This part records a search among 15 crystals that contain sulfur for a transverse speed of sound of 2.51 km/s, within 0.10 km/s. Each candidate was calculated on its own with PET-MAD-S 1.6 in UPET 0.3.1. The table below gives the known mean atomic mass of every candidate.

| candidate | structure | mean atomic mass (u) |
|---|---|---|
| InAgS2 | I-42d | 71.70 |
| SnPb6S7 | R-3m | 113.31 |
| CuSbS2 | P3m1 | 62.36 |
| GaCuS2 | I-42d | 49.35 |
| Ba2SrSO6 | Fm-3m | 49.03 |
| TaVS5 | P-1 | 56.03 |
| Sn4Se7S | P1 | 88.31 |
| Mg3SeS2 | I-4m2 | 36.00 |
| Mg10TeSe8S | Cm | 51.72 |
| FeS2 | Pa-3 | 39.99 |
| Ti7NbS8 | P-6m2 | 42.78 |
| GaInS3 | R-3 | 56.14 |
| Cd4PbS5 | I4/mmm | 81.71 |
| Mg2GaAgSe2S2 | Pmn2_1 | 56.03 |
| AlGaS3 | C2/m | 38.58 |

Among crystals that contain sulfur, the earlier calculations mostly pair a higher mean atomic mass with a lower transverse speed of sound. I applied this rule only to crystals that contain sulfur when choosing the next candidate.

First I calculated SnPb6S7 and got 1.97 km/s. To bring the value up, I turned to a crystal with a lower mean atomic mass. That was Sn4Se7S, at 88.31 u, which gave 1.53 km/s. With Sn4Se7S the value moved away from the target, which the rule of thumb did not predict. The mean atomic mass is not the whole story, and I continued. To bring the value up, I turned to a crystal with a lower mean atomic mass. That was CuSbS2, at 62.36 u, which gave 2.19 km/s. A straight line through the last two results puts the target at a mean atomic mass of about 49.78 u. Of the candidates left, GaCuS2 comes nearest with 49.35 u, and it gave 2.75 km/s. That is too high, so I moved to a crystal with a higher mean atomic mass: TaVS5, at 56.03 u. It gave 3.20 km/s. TaVS5 did not follow the rule of thumb: its result moved away from the target. So the mean atomic mass is only part of the picture, and the search continued. Since the result was too high, the next candidate needed a higher mean atomic mass. I chose GaInS3, with 56.14 u, and got 2.44 km/s. That matches the target of 2.51 km/s within the tolerance, which makes this crystal the one sought. The search took six runs.